Using PBE in GPAW, the biaxial strain in the (0001) plane was adjusted from run to run to bring the density of HfTaSiC (R3m) to 11.059 g/cm³, within 0.010 g/cm³. The available settings are limited to -1.2, 0, +1.2 and +2.4 %.

Starting at +2.4 %, the value obtained is 10.976 g/cm³. It is known that stretching a crystal usually lowers its density. As the value at this point was too low, +1.2 % was chosen next and returned 11.057 g/cm³. The result falls within the tolerance, which completes the search.